Calculations with PET-MAD-S 1.6 in UPET serve to determine the biaxial strain in the (0001) plane at which BaZrB2O6 (R-3) reaches a strain normal to the plane of 2.43 %, within 0.40 %. Calculations can be carried out only at the following settings: -2, -1, +1 and +2 %.

At -1 %, the first run gives 1.72 %.

So far the result is too low, and a crystal that is stretched in a plane usually gets thinner across it. This points to -2 % as the next setting, which yields 3.61 %.

Since -2 % and -1 % are adjacent settings whose results enclose the target of 2.43 %, no further setting can be tried, and neither result is within the tolerance. The closest value is 1.72 %, from -1 %. By linear interpolation, the target would be reached at about -1.4 %.